We ask which of 9 crystals of space group Fm-3m has a formation energy of -1.0804 eV/atom, within 0.0700 eV/atom, and calculate the formation energy one candidate at a time with PBEsol in VASP 6.6.1. Previous calculations supply the mean nearest-neighbour distance for each candidate, listed here.

| candidate | mean nearest-neighbour distance (Å) |
|---|---|
| La2ZrZnO6 | 2.17 |
| Ca3Al | 3.39 |
| KNa2TlF6 | 2.40 |
| CaSn2PbO6 | 2.19 |
| K2TaVO6 | 2.07 |
| Sr2YVO6 | 2.10 |
| Cs2VPbI6 | 3.11 |
| Cs2LiGaCl6 | 2.64 |
| Cs2LaAgCl6 | 2.91 |

Earlier results for crystals of space group Fm-3m show that those with a larger mean nearest-neighbour distance mostly have a higher formation energy. This guides the choice of candidates.

Our first calculation, on K2TaVO6, returns -2.4791 eV/atom. Since the value lies below the target, we choose a larger mean nearest-neighbour distance and calculate Cs2LiGaCl6 (2.64 Å), which gives -1.6860 eV/atom. A linear estimate from the last two results suggests a mean nearest-neighbour distance of about 3.08 Å. Among those left, Cs2VPbI6 is nearest, at 3.11 Å. Its result is -1.0843 eV/atom. That matches the target of -1.0804 eV/atom, and the search stops after three runs.